Looking through crystals that contain oxygen for a set net spin moment per atom

Here are 14 crystals that contain oxygen. We want one whose net spin moment per atom comes to 0.50 μB, within 0.05 μB. Candidates are calculated one after another with PBEsol in FLEUR MaX-R8.1.

The density of states near the Fermi level of every candidate is known from previous calculations. Here they are.

```
candidate	structure	DOS within 0.2 eV of the Fermi level (states/eV per atom)
NaTiO2	R-3m	0.657
La2NiBiO6	P4/mmm	0.239
Sr2TiRuO6	P4/mmm	0.345
MgCoO2	R-3m	0.661
Nd2BiO2	I4/mmm	5.063
LaTiAl2O6	P-3m1	0.405
KVO2	P4/mmm	0.673
Eu3SO2	P-3m1	1.283
La2TiFeO6	R-3	0.335
La2AlRuO6	P4/mmm	0.360
LiSmO2	P6_3/mmc	1.405
Ba2FeMoO6	Fm-3m	0.186
SrFeCO2	P4/mmm	0.356
SrFeO2	P4/mmm	0.468
```

The choice of candidates draws on a trend seen in crystals that contain oxygen. There, a higher density of states near the Fermi level mostly goes with a larger net spin moment per atom.

We start with LaTiAl2O6. The calculation gives 0.10 μB. The result is too low. The next pick is KVO2, with a higher density of states near the Fermi level of 0.673 states/eV per atom. It returns 0.50 μB. This crystal is the one the search was looking for.